The question is which of 13 crystals of three elements has a minimum direct gap of 2.26 eV, within 0.10 eV. The minimum direct gap is calculated with HSE06 in VASP, one candidate at a time. All calculations start from geometries that had been relaxed with r2SCAN. For all candidates, the mean atomic mass is known beforehand, as shown below.

| candidate | structure | mean atomic mass (u) |
|---|---|---|
| HfTi3O8 | R-3m | 38 |
| CaSiN2 | I-42d | 24 |
| Li2SnO3 | Cmc2_1 | 30 |
| Al3Ga2P5 | R3m | 38 |
| GaAlAs2 | I-42d | 62 |
| KFeSe2 | C2/c | 63 |
| Ga2CdSe4 | I-4 | 81 |
| Zn3CdTe4 | Pmm2 | 102 |
| Ga2In5Sb7 | R3m | 112 |
| CsBiTe2 | R-3m | 149 |
| Sc2Hg3Sb4 | P-43m | 131 |
| Ge3Se4O2 | P1 | 63 |
| SnPb2Se3 | I4/mmm | 128 |

In earlier results for crystals of three elements, the minimum direct gap mostly falls as the mean atomic mass rises, and this relation guided which candidate came next.

The first candidate is HfTi3O8, whose minimum direct gap comes out as 3.11 eV.

This is too high, so a crystal with a higher mean atomic mass is taken next: KFeSe2, with a mean atomic mass of 63 u. It gives 2.22 eV.

This crystal is therefore the one that was sought, and the search ended there.